One candidate at a time, r2SCAN+rVV10 calculations in VASP give the band gap of 13 crystals that contain selenium, until one reaches 0.5 eV within 0.1 eV. The crystal structures were relaxed beforehand with a different method, r2SCAN+D3(BJ).

The table below gives the known mean atomic mass for every candidate.

```
candidate	mean atomic mass (u)
TaWSe4 (P-3m1)	113.45
PtSeS (P3m1)	102.04
Pt3MoTe2Se6 (Pmm2)	117.52
WSeS (Cm)	98.29
H3SeC4 (P2_1/c)	16.25
Zr2Sn2SeS7 (P3m1)	60.27
SnSeS (P2/m)	76.58
CuSbP2Se6 (C2)	72.11
TaNbW2Se6S2 (Pm)	98.29
WSe3 (P4/ncc)	105.19
Pt2SeS3 (P-3m1)	94.22
ZrSeS (C2/m)	67.42
NbW3TeSe4S3 (Cm)	98.67
```

Earlier results for crystals that contain selenium show that those with a higher mean atomic mass mostly have a smaller band gap. The search uses this to choose the next candidate.

The first candidate is CuSbP2Se6, with a band gap of 1.1 eV. Too high. The next candidate, Pt2SeS3, has a higher mean atomic mass of 94.22 u and gives 0.5 eV. This crystal is the one that was looked for, and the search ends after two runs.